## Density of TiMoS4 (P-6m2) as a function of biaxial strain in the (0001) plane

We want to know the biaxial strain in the (0001) plane at which TiMoS4 (P-6m2) has a density of 4.044 g/cm³, to within 0.020 g/cm³. The runs below were done with PBE+D3(BJ) in GPAW 26.7.0. Results can be looked up for the settings -3, -1.5, 0, +1.5 and +3 %, but not for any intermediate setting.

At 0 %, the first run gives 4.246 g/cm³. The value so far is too high. Since stretching a crystal usually lowers its density, the next run moves to +1.5 %, which gives 4.138 g/cm³. Drawing a straight line through the last two results, we expect the target at about +2.8 %. The run at +3 %, the nearest setting we can use, gives 4.047 g/cm³. That is close enough to the target of 4.044 g/cm³, and the search ends after three runs.